The target is a Fermi velocity of 9.59 ×10⁵ m/s, within 0.30 ×10⁵ m/s, among 9 crystals with the antifluorite structure. Calculations with PBEsol in Elk were done for one candidate at a time. All structures had first been relaxed with PBE, and these relaxed structures were then used for the calculations. Below is a table of the candidates with their mean atomic mass, which is already known.

```
candidate  mean atomic mass (u)
Ga2Pt                       112
Zn2Pt                       109
In2Au                       142
Hg2Pt                       199
Co2Si                        49
Cu2Ru                        76
Ni2Si                        48
Pd2Si                        80
Al2Pt                        83
```

For crystals with the antifluorite structure, earlier results suggest that a higher mean atomic mass usually goes with a higher Fermi velocity. This trend helped to decide which candidate to try next.

I began with Zn2Pt, which gives 10.33 ×10⁵ m/s. Since the result is too high, I moved to Al2Pt, whose mean atomic mass is lower at 83 u, and this gives 9.83 ×10⁵ m/s. This is close enough to 9.59 ×10⁵ m/s to meet the tolerance, so this crystal is the one that was wanted.